Search among 12 crystals that contain nitrogen for an elastic constant C13 of 106 GPa within 7 GPa, calculating one candidate at a time with PET-OMat-S in UPET 0.3.1.

From earlier calculations, the candidates have the following volumes per atom.

```
candidate          volume per atom (Å³)
VCrN2 (P6_3/mmc)                   8.40
Al6SbN5 (P3m1)                    13.12
TiIn2CoN4 (P-6m2)                 13.44
Y2Sc3N5 (R-3m)                    12.80
Hf4VN3 (P6_3/mmc)                 13.60
Hf3Sn3N8 (R3)                     15.64
TiNbN (P3m1)                      13.17
HfMo2CN2 (P3m1)                   10.83
ZrHfTaN3 (P3m1)                   11.49
AlGa2Sb2N (P3m1)                  23.44
AlB2PN2 (P3m1)                     9.61
La2PN (P4/mmm)                    23.56
```

In earlier results for crystals that contain nitrogen, the elastic constant C13 is mostly lower when the volume per atom is larger. This is used to pick candidates.

Beginning with HfMo2CN2, the result is 216 GPa.

The result is too high, so AlGa2Sb2N follows, its volume per atom larger at 23.44 Å³. Result 37 GPa.

The value lies below the target, and a candidate with a smaller volume per atom is taken: Hf3Sn3N8 (15.64 Å³), which gives 91 GPa.

By a straight line through the last two points, the target lies near 13.47 Å³ in volume per atom. TiIn2CoN4 (13.44 Å³) is nearest and gives 107 GPa.

This crystal meets the target of 106 GPa within tolerance. Search ends.